# Matching a required defect formation energy among point defects in crystals that contain lutetium

Calculations with r2SCAN in VASP 6.6.1, made for one candidate at a time, are to find which of 16 point defects in crystals that contain lutetium has a defect formation energy of 13.03 eV, within 0.50 eV.

For each candidate the maximum shift of a host atom is already known from earlier work of this kind and appears in the table that follows.

| candidate | crystal structure | defect | max. shift of a host atom (Å) |
|---|---|---|---|
| LuY2ScO6 | R3 | Sc-on-Y antisite (site 1 of 2), cell of 30 atoms | 0.149 |
| LuYTa2O8 | C2 | O vacancy (site 4 of 4), cell of 23 atoms | 0.241 |
| LuScAlInO6 | R3 | In-on-Al antisite, cell of 40 atoms | 0.226 |
| LuInAu2 | Heusler | In vacancy, cell of 31 atoms | 0.154 |
| LuNbO4 | P2/c | O vacancy (4-fold site), cell of 23 atoms | 0.093 |
| LuYCl6 | P-6 | O interstitial, cell of 25 atoms | 0.967 |
| RbLuO2 | R-3m | Lu vacancy, cell of 27 atoms | 0.342 |
| La2LuY3O9 | P3m1 | O vacancy (site 8 of 9), cell of 44 atoms | 0.074 |
| LuPd3 | Cu3Au type | Pd-on-Lu antisite, cell of 32 atoms | 0.049 |
| LuNiSb | half-Heusler | Ni vacancy, cell of 23 atoms | 0.128 |
| LuScNi2Sb2 | R3m | Ni vacancy (next to 3 Lu, 4 Sb and 1 Sc), cell of 23 atoms | 0.141 |
| LuIr | CsCl type | Lu vacancy, cell of 31 atoms | 0.113 |
| LuAl2 | cubic Laves | H interstitial, cell of 25 atoms | 0.073 |
| LuScTa2O8 | P2 | Ta vacancy (site 1 of 2), cell of 23 atoms | 0.832 |
| LuGa3 | Cu3Au type | Ga vacancy, cell of 31 atoms | 0.070 |
| LuH2 | fluorite | H interstitial, cell of 25 atoms | 0.053 |

The choice of candidates rests on earlier results for point defects in crystals that contain lutetium: in these, a larger maximum shift of a host atom usually comes with a higher defect formation energy.

The calculation for the first candidate, the H interstitial in LuAl2, yields 0.14 eV.

This is too low, so a crystal with a larger maximum shift of a host atom comes next: the Ta vacancy in LuScTa2O8, with a maximum shift of a host atom of 0.832 Å. It gives 16.83 eV.

To bring the value down, a crystal with a smaller maximum shift of a host atom is needed. The Lu vacancy in RbLuO2, with 0.342 Å, gives 13.14 eV.

It is thus the crystal that was looked for.